## Finding the biaxial strain in the (001) plane that sets the volume per atom of NiSi (Pnma)

At what biaxial strain in the (001) plane does the volume per atom of NiSi (Pnma) reach 12.074 Å³, to within 0.030 Å³? We answer this with calculations using PBEsol in VASP. We are restricted to the settings -2.4, -1.2, 0, +1.2 and +2.4 %, since runs are possible at these and at no others.

A first calculation at 0 % yields 11.807 Å³.

It is known that stretching a crystal usually gives it more volume. With the present result too low, that points us towards +2.4 %, and the calculation there gives 12.070 Å³. The value is now close enough to 12.074 Å³, and no further runs are needed.